Which of 11 crystals of space group P4/nmm has a formation energy of -3.13 eV/atom, within 0.07 eV/atom? I worked through them one at a time with PBEsol calculations in VASP 6.6.1.

For each candidate I already had the mean atomic mass, shown in this table.

```
candidate   mean atomic mass (u)
MgPbO2                        66
BaSrTiNbO6                    46
ReMoO6                        47
KLiTe                         58
NaAlPb                        86
TaAg                         144
CuSnO2                        54
KMnAs                         56
NaMgBi                        85
ZrIn                         103
SrAgHS                        57
```

Among crystals of space group P4/nmm, a higher mean atomic mass has mostly gone with a higher formation energy in earlier results. I relied on that when picking candidates.

1. I began with SrAgHS. Its formation energy comes out at -0.83 eV/atom.
2. This is too high, so a crystal with a lower mean atomic mass is next: BaSrTiNbO6, with 46 u. It gives -3.13 eV/atom.

So this crystal is the answer, after two runs.